This section looks for the number of layers that gives HfSe2 (CdI2 type) a minimum direct gap of 1.387 eV, allowing a tolerance of 0.004 eV. The calculations were carried out with PBE+D3(BJ) in GPAW. Because the available runs cover just 1, 2, 3 and 5 layers, the question can only be answered to the resolution of these settings.

Starting at 2 layers gives a value of 1.413 eV.

This is too high. One result is not enough to tell which way to move, so a second run was done at 3 layers, and it gives 1.389 eV.

This is close enough to 1.387 eV to meet the tolerance, and so the search ended.